Here we search for the biaxial strain in the (001) plane that gives InCuSeS (I2_12_12_1) a volume per atom of 20.91 Å³, to within 0.04 Å³. The calculations are done with LDA, using GPAW 26.7.0. We cannot choose any setting we like here. The only ones we can run are -4.5, -3, -1.5 and 0 %.

The search starts at -1.5 %, where the result is 21.42 Å³. Let us use what we know from physics. The current value is too high, and stretching a crystal usually gives it more volume. That points us toward -3 %, and the calculation gives 21.18 Å³. The last two runs define a straight line, and that line reaches the target near -4.7 %. The closest setting on offer is -4.5 %. It gives 20.92 Å³. We have reached 20.91 Å³ within the tolerance, and the search ends here.